At which biaxial strain in the (0001) plane does the strain normal to the plane of NiS (NiAs type) reach -2.09 %, within 0.20 %? Calculations with PBE in Quantum ESPRESSO 7.5 answer this. Calculations are available only at the following settings: -2.4, -1.2, +1.2 and +2.4 %.

The search starts at -1.2 %, where the calculation gives 1.25 %. It helps here to recall that a crystal that is stretched in a plane usually gets thinner across it. The value obtained so far is too high, so the next run uses +1.2 %, on the side this indicates, and yields -1.03 %. By a linear estimate from the two latest runs the target lies at about +2.3 %, so the next run is made at +2.4 %, the nearest setting available. It gives -2.07 %. The target of -2.09 % is thus met within the tolerance, and the search ends.